Calculations with SevenNet-l3i5 in SevenNet 0.13.0 search 12 crystals that contain nitrogen for a transverse speed of sound of 3.88 km/s, within 0.08 km/s. One candidate is calculated at a time. The mean atomic mass is already available for each candidate. It is shown in the table.

| candidate | structure | mean atomic mass (u) |
|---|---|---|
| HfNb2V2N5 | I4mm | 53.62 |
| TaNbN2 | P-3m1 | 75.47 |
| Zr3HfTi2N6 | P-3m1 | 52.66 |
| Ta3W3C2N | P3 | 125.82 |
| Si3Ge2SnN8 | C2 | 32.88 |
| Nb2CrCN2 | Immm | 46.31 |
| ZrHfTiN3 | I4mm | 59.93 |
| CrMoN2 | P-3m1 | 43.99 |
| La4Se3N2 | Pnnm | 91.17 |
| Zr2Hf4C3N3 | Pm | 81.21 |
| Sb3N5 | Cmcm | 54.41 |
| Y2Sc2InN5 | R3m | 45.26 |

In crystals that contain nitrogen, the mean atomic mass and the transverse speed of sound mostly move in opposite directions, as earlier results show. Those with a higher mean atomic mass thus tend to have a lower transverse speed of sound. This guided the search.

The first candidate is Ta3W3C2N. Its transverse speed of sound is 2.20 km/s. The value is too low. The search moves to a lower mean atomic mass. ZrHfTiN3, with 59.93 u, gives 3.74 km/s. A straight line through the last two results puts the target at a mean atomic mass of about 53.94 u. Of the remaining candidates, HfNb2V2N5 comes nearest, with 53.62 u. It gives 3.16 km/s. HfNb2V2N5 does not follow the rule of thumb. Its result lies further from the target. Other factors besides the mean atomic mass play a part. The search continues. Being too low, the result calls for a lower mean atomic mass. Si3Ge2SnN8, with 32.88 u, gives 4.45 km/s. A linear estimate from the last two results gives a mean atomic mass of about 42.04 u. The closest remaining crystal is CrMoN2, at 43.99 u. Its result is 3.90 km/s. This crystal is therefore the one sought.